For V2MnFeO7 (C2), the density depends on the biaxial strain in the (001) plane. The aim is to find the setting that gives 3.86 g/cm³ within a tolerance of 0.01 g/cm³, and PBE calculations in the unnamed plane-wave code are used for this. The settings at which a calculation may be performed are restricted to 0, +1.2, +2.4 and +3.6 %.

The search is begun at +3.6 %, where 3.82 g/cm³ is found. It is known that stretching a crystal usually lowers its density. With the current value too low, the setting is therefore moved to +1.2 %, and 3.90 g/cm³ is obtained. If the last two points are joined by a straight line, the target is met at roughly +2.4 %. At +2.4 %, the nearest setting that can be used, the result is 3.86 g/cm³. Since this lies within the tolerance, no further run is needed.